**Search over biaxial strain in the (001) plane for a wanted mean nearest-neighbour distance of Sr2HfTiO6 (I4/m)**

What biaxial strain in the (001) plane brings the mean nearest-neighbour distance of Sr2HfTiO6 (I4/m) to 2.136 Å, within 0.002 Å? This was settled by calculations with PET-OMat-S, using UPET. Runs can only be carried out at the following settings: 0, +1.2, +2.4 and +3.6 %.

A value of 2.131 Å was obtained from the first run, at +1.2 %. So far the value is too low. The next setting, +2.4 %, was picked on the side indicated by the fact that stretching a crystal usually moves its atoms apart, and it gave 2.139 Å. The target of 2.136 Å could not be met within the tolerance. It falls between the results for +1.2 % and +2.4 %, two neighbouring settings, and of these +2.4 % is closer, with 2.139 Å. Interpolating linearly between the two results places the target at about +2.0 %.